### Finding the biaxial strain in the (001) plane that gives Li2FeO3 (C2/m) a target density

Which biaxial strain in the (001) plane brings the density of Li2FeO3 (C2/m) to 4.15 g/cm³, within 0.01 g/cm³? The answer is sought with PBEsol in VASP 6.6.1. Calculations are available only at the following settings: -2, -1, 0, +1 and +2 %.

Starting at 0 %, the run gives 4.09 g/cm³.

The value so far is too low. Since stretching a crystal usually lowers its density, the next run moves to −1 %, which gives 4.15 g/cm³.

The result is close enough to the target of 4.15 g/cm³, and the search stops here.